A target maximum zone-centre phonon frequency without LO shift among crystals that contain nickel

The question is which of 11 crystals that contain nickel has a maximum zone-centre phonon frequency without LO shift of 213.8 cm⁻¹ to within 2.0 cm⁻¹. The maximum zone-centre phonon frequency without LO shift is obtained candidate by candidate from EAM calculations in LAMMPS. Earlier calculations provide the mean nearest-neighbour distance for each of the candidates, which we collect in the table below.

```
candidate	structure	mean nearest-neighbour distance (Å)
Al3NiCuPt	P3m1	2.55
Ni6PdPt	Pmm2	2.50
FeNi3Pd2	P4mm	2.55
Fe2CoNi3Pt2	Pmmm	2.54
NiPtW2	Pmmm	2.70
FeCoNi	Pmm2	2.50
CoNiCuPt	Pmmm	2.54
Fe3CoNiPd	Amm2	2.54
CoNiPt	Imm2	2.53
CoNi8Pt3	Pmmm	2.53
Fe2Co2Ni3Pt	Pmm2	2.51
```

Within crystals that contain nickel, those with a larger mean nearest-neighbour distance have in earlier results mostly shown a lower maximum zone-centre phonon frequency without LO shift, so the mean nearest-neighbour distance serves as a guide when choosing among the candidates.

FeNi3Pd2 is calculated first, and its maximum zone-centre phonon frequency without LO shift is 282.3 cm⁻¹. Since the result is above the target, we turn to a crystal with a larger mean nearest-neighbour distance, namely NiPtW2 (2.70 Å). It gives 213.1 cm⁻¹. This is the crystal we were looking for, so the search ends here after two runs.